# Biaxial strain in the (001) plane as a route to a target density in TiTa5C6 (C2/m)

Calculations with SevenNet-0 in SevenNet 0.13.0 serve to find the biaxial strain in the (001) plane that brings the density of TiTa5C6 (C2/m) to 12.65 g/cm³, to within 0.03 g/cm³. Calculations are available only at -2.4, -1.2, 0, +1.2 and +2.4 %, so the answer must be chosen from these settings.

The first run, at 0 %, gives 12.78 g/cm³.

The value so far is too high. Since stretching a crystal usually lowers its density, the next run uses +2.4 %, which gives 12.49 g/cm³.

A linear estimate places the target at about +1.1 %. At +1.2 %, the nearest available setting, the result is 12.64 g/cm³.

The target of 12.65 g/cm³ is thereby reached within the tolerance, after three runs in total.

The following table summarizes every run in the sequence in which it was carried out.

| strain (%) | density (g/cm³) |
|---|---|
| 0 | 12.78 |
| 2.4 | 12.49 |
| 1.2 | 12.64 |